The question is which of 14 films that contain gallium has a band gap of 1.123 eV, within 0.050 eV. The band gap is calculated with PBE in GPAW, one candidate after the other.

The following table gives the known mean nearest-neighbour distance of the candidates. All values are from earlier calculations.

| candidate | crystal structure | film | mean nearest-neighbour distance (Å) |
|---|---|---|---|
| GaCo(110) | CsCl type | 12.2 Å | 2.464 |
| Al3Ga2SbAs4(11-20) | R3m | 6.2 Å | 2.498 |
| Ga3AlAs4(11-20) | P3m1 | 6.1 Å | 2.470 |
| Ga3Sb2As(010) | Imm2 | 6.4 Å | 2.576 |
| TaNbGa6(110) | Cmme | 6.9 Å | 2.647 |
| ScTaGa2Si2(100) | C2 | 8.9 Å | 2.568 |
| MnGa(110) | P4/mmm | 7.7 Å | 2.626 |
| AlGa2SbAs2(11-20) | P3m1 | 10.4 Å | 2.511 |
| Ga2Se3(010) | Cc | 12.0 Å | 2.401 |
| GaAs(10-10) | wurtzite | 7.0 Å | 2.450 |
| LiGaAsI(11-20) | R3m | 8.3 Å | 2.559 |
| AlGaInAs3(11-20) | P3m1 | 6.2 Å | 2.507 |
| LiGa2Ru(110) | Heusler | 4.3 Å | 2.563 |
| GaSn(10-10) | NiAs type | 15.3 Å | 2.816 |

In earlier results for films that contain gallium, the mean nearest-neighbour distance and the band gap mostly move in opposite directions. A larger mean nearest-neighbour distance points to a smaller band gap. This guides the search. Candidate 1 is TaNbGa6(110), with a result of 0.000 eV. Too low. We pick a candidate with a smaller mean nearest-neighbour distance, GaAs(10-10) (2.450 Å). The result is 1.102 eV. This is the one that was looked for. The search stops after two runs.